The aim is to find the biaxial strain in the (100) plane that brings the in-plane stress of ZrSiO4 (I4_1/a) to 3.078 GPa, within 0.800 GPa. Each run is a PET-OMAD-S calculation in UPET. For reference, the available settings are -2, -1, +1 and +2 %, and no others.

We begin at +2 %, which gives 6.930 GPa. A value that is too high calls for a change of setting, and more stretching needs more tensile stress. The next choice is +1 %, with a result of 3.630 GPa. With this, the target of 3.078 GPa is reached within the tolerance, and no further runs are needed.